To find a Debye temperature of 321 K within 10 K among 11 crystals of space group P4/mmm, candidates are calculated one at a time with MACE-MPA-0 in MACE. Earlier calculations give the following values of volume per atom for the candidates.

```
candidate	volume per atom (Å³)
LiAu2N	18.1
Mg2ZnHgO4	11.5
La2AlGaO6	11.5
Ba2HfPbO6	15.6
CoPdSn4	21.8
YPbPSe	26.2
Hf2VRh	17.7
TaAlIr2	14.9
La2NiSiO6	11.4
FeCoNiPt	12.7
CoNiB2	7.7
```

Among crystals of space group P4/mmm, a larger volume per atom has mostly gone with a lower Debye temperature in earlier results. The choice is guided by this.

La2NiSiO6 comes first and gives 589 K. The value exceeds the target, so LiAu2N, with a larger volume per atom of 18.1 Å³, comes next and gives 191 K. A straight line through the last two results puts the target at a volume per atom of about 15.9 Å³. Of those left, Ba2HfPbO6 (15.6 Å³) comes nearest and gives 394 K. A straight line through the last two points gives a volume per atom of about 16.5 Å³. We take Hf2VRh, whose volume per atom of 17.7 Å³ is nearest among those left, and obtain 293 K. The search stopped without a match. A volume per atom between 15.6 Å³ and 17.7 Å³ would be expected from the results and the guiding rule, but no candidate left to try falls in that range. The value closest to it was 293 K, obtained for Hf2VRh.